Which of the indium-doped crystals has the substitution energy we want

Which of these 11 indium-doped crystals has a substitution energy of 1.39 eV, within 0.08 eV? We'll check them one by one, using SevenNet-0 in SevenNet. We already know the change in volume per atom of each candidate from earlier calculations. Here they are.

| candidate | crystal structure | defect | change in volume (%) |
|---|---|---|---|
| Si2GeN4 | Pm | In-doped, cell of 28 atoms | 3.87 |
| ZnBe4Pd | F-43m | In-doped, cell of 24 atoms | 3.33 |
| Ti2GaCuO6 | R3 | In-doped, cell of 40 atoms | 2.51 |
| Zr3Cu4Si2 | P-62m | In-doped, cell of 27 atoms | 2.00 |
| MnPt3 | Cu3Au type | In-doped, cell of 32 atoms | 1.03 |
| Ba2SnO4 | Pbam | In-doped, cell of 28 atoms | 0.65 |
| CoNiRuGe6 | P3m1 | In-doped, cell of 36 atoms | -0.39 |
| Co2NiSi6 | P-3m1 | In-doped, cell of 36 atoms | 1.93 |
| SrCdPI | Pmm2 | In-doped, cell of 32 atoms | 0.20 |
| Mg5Te3Se2 | R-3m | In-doped, cell of 30 atoms | 1.59 |
| TaNbAl6 | C2/m | In-doped, cell of 48 atoms | 0.90 |

We look at earlier results for indium-doped crystals. Those with a larger change in volume per atom mostly show a higher substitution energy. So we choose with that in mind.

First candidate: In-doped Si2GeN4. Result: 3.01 eV. That's above the target. We go for a smaller change in volume per atom: In-doped Mg5Te3Se2, with 1.59 %. Result: 1.43 eV. That is within the tolerance of the target. So we have found it, after two runs.